The goal is to find the biaxial strain in the (110) plane that gives Zr3HfO8 (I-42m) a volume per atom of 11.36 Å³, within 0.02 Å³. Calculations with PET-OMat-S in UPET 0.3.1 are used for this. Results can be computed for -1.5, -0.75, 0, +0.75 and +1.5 %, but not for any other setting.

At 0 %, the first run gives 11.48 Å³. So far the result is too high. Since stretching a crystal usually gives it more volume, the next setting should be −1.5 %. The run with −1.5 % gives 11.26 Å³. A straight line through the last two runs reaches the target at about −0.82 %. The nearest available setting is −0.75 %. It gives 11.37 Å³. The target of 11.36 Å³ is met within the tolerance. The search took three runs.